### The biaxial strain in the (0001) plane at which Li4CuAuSb2 (R3m) reaches a set band gap

The band gap of Li4CuAuSb2 (R3m) depends on the biaxial strain in the (0001) plane. The aim is a value of 0.23 eV, within 0.01 eV. The runs use mBJ in VASP. Atomic positions and cells were relaxed beforehand with PBEsol. Calculations are available only at 0, +1, +2 and +3 %.

The starting point is +3 %. There the value is 0.16 eV. A value that is too low came from the first run. That run used a setting at the end of the range. The remaining candidates all lie on one side. +2 % comes next. The result is 0.23 eV. The result matches the target of 0.23 eV within the tolerance. No further run is needed.